I want to find which of the 9 crystals that contain aluminium reaches a band gap of 3.9 eV, within 0.1 eV. To answer this I calculate one candidate at a time with revPBE+D3(BJ) in CP2K.

Earlier calculations give the volume per atom for each candidate, as follows.

```
candidate   structure  volume per atom (Å³)
Al3SbPN          P3m1                 18.34
Al2InP2N         P3m1                 18.05
AlGa2InO6          R3                 10.25
Al3B2As3P2       Imm2                 17.48
AlGa2InSe6         R3                 21.94
AlInO3       P6_3/mmc                 11.01
AlGa2InS6          R3                 18.49
Al2PN             R3m                 14.46
LuAl2GaO6          R3                 10.01
```

Earlier results for crystals that contain aluminium show that those with a larger volume per atom mostly have a smaller band gap. This relation guides the choice among the candidates.

The first calculation, for Al2InP2N, gives a band gap of 0.0 eV. Below the target, so next comes LuAl2GaO6, whose volume per atom is smaller at 10.01 Å³. It gives 3.9 eV. The result meets the target value 3.9 eV, so this is the crystal I was looking for.